For a set of 15 crystals of space group Pmma, a candidate with a transverse speed of sound of 4.5 km/s, within 0.1 km/s, was sought. The calculations were performed with UPET and PET-OMat-S, one candidate at a time.

For each candidate, the mean nearest-neighbour distance obtained in earlier calculations is summarized in the table below.

| candidate | mean nearest-neighbour distance (Å) |
|---|---|
| Fe2CoPd | 2.4754 |
| Pt2SiGe | 2.4829 |
| VWO5 | 1.9138 |
| SrGaSi | 2.7118 |
| HfIrSi2 | 2.5493 |
| FeNi2Pt | 2.5013 |
| VWN2 | 2.1321 |
| TaNbN2 | 2.2194 |
| HfNiSi2 | 2.4501 |
| SiGe | 2.4056 |
| TiCo4W | 2.4598 |
| AgHgSCl | 2.5089 |
| FeNi2Au | 2.4809 |
| RhW | 2.7197 |
| ZrHfTiAlN | 2.3267 |

Candidates were selected with the help of earlier results for crystals of space group Pmma, which show that a larger mean nearest-neighbour distance mostly coincides with a lower transverse speed of sound.

1. The search was started with FeNi2Pt, giving 2.7 km/s.
2. A crystal with a smaller mean nearest-neighbour distance was required, since the result was too low. For TaNbN2, with 2.2194 Å, the calculation yielded 3.9 km/s.
3. Fitting a straight line to the last two results pointed to a mean nearest-neighbour distance of about 2.0784 Å. Next was VWN2, with 2.1321 Å, the nearest available. Result: 4.5 km/s.

With this value, the crystal sought was found, and no further candidates were examined.